Here the share of Cl replaced by Br is varied until the lattice parameter a of Y2PCl3 (P4/mmm) comes to 5.5458 Å, allowing 0.0200 Å either way. Each run is a PBEsol calculation in Quantum ESPRESSO 7.5. Only the following settings can be run: 0, 33.3, 66.7 and 100 %.

A first run at 66.7 % comes out at 5.4774 Å. The value is below the target. With only one point the direction is unknown, so I tried 0 % next, which gives 5.4712 Å. The direction was wrong. Going the other way, to 100 %, the result is 5.5910 Å. The search ends without a match. Settings 66.7 % and 100 % are neighbours, and their results bracket 5.5458 Å, yet both fall outside the tolerance. Of the two, 100 % comes closest at 5.5910 Å. Interpolating linearly between them puts the target at roughly 87 %.